This memo reports a search among 13 crystals of space group C2/c for one with a formation energy of -1.8762 eV/atom, to within 0.0900 eV/atom. Candidates are calculated one after another with PBEsol using VASP.

Each candidate's mean atomic mass is available beforehand, as listed here.

```
candidate	mean atomic mass (u)
AlHgW2O8	60.27
SrCa2Te3	91.76
MgH2SO5	15.38
LuTiSi2O7	35.55
ScAlInN3	38.13
NaNiS2	36.45
ZrSiGe	63.98
GdNbS4	63.07
InCuW2O8	56.17
Pb2TeS5	87.79
CsSbO2	71.67
LiInSi2O6	27.39
AuSb4	136.80
```

Within crystals of space group C2/c, the mean atomic mass and the formation energy have tended to rise together: those with a higher mean atomic mass mostly have a higher formation energy. This informs the choice.

Starting with GdNbS4 gives a formation energy of -1.3681 eV/atom. That is too high, so a crystal with a lower mean atomic mass is next: ScAlInN3, with a mean atomic mass of 38.13 u. It gives -0.9821 eV/atom. The result for ScAlInN3 moved away from the target, against the rule of thumb, so mean atomic mass is not all that counts. The search continues. Next, MgH2SO5, picked for its lower mean atomic mass of 15.38 u because the last value was too high. It returns -1.7975 eV/atom. The crystal meets the requirement, so no further candidates are checked. Total: three runs.